In this example we ask which of 8 crystals of space group R3m has a band gap of 0.431 eV, within 0.060 eV. The band gap is calculated for one candidate at a time, using WC in FLEUR MaX-R8.1. The geometry of each crystal was fixed in advance by a relaxation with PBEsol. We already know the mean atomic mass of all candidates. It is listed below.

| candidate | mean atomic mass (u) |
|---|---|
| Si3GeSn2N8 | 36.17 |
| AlInAs2 | 72.91 |
| ZnHgS2 | 82.52 |
| WMoGe | 117.47 |
| GeSn3Se4 | 93.08 |
| Si2GeSn | 61.88 |
| CdPbTeS | 119.82 |
| Ga2O3 | 37.49 |

To choose among the candidates, we can draw on earlier results for crystals of space group R3m. In these, crystals with a higher mean atomic mass mostly have a smaller band gap. Our starting candidate is Ga2O3, whose band gap is found to be 1.916 eV. The result lies above the target. We therefore turn to GeSn3Se4, which has a higher mean atomic mass of 93.08 u, and obtain 0.000 eV. A linear estimate from the last two results suggests a mean atomic mass of roughly 80.58 u. Among those left, ZnHgS2 is the nearest, at 82.52 u. Its result is 0.323 eV. Assuming a straight line through the two most recent points, the target should correspond to a mean atomic mass of about 78.99 u. We therefore calculate AlInAs2, whose mean atomic mass of 72.91 u is closest, and obtain 0.463 eV. This is the crystal we were looking for, and the search ends here after four runs.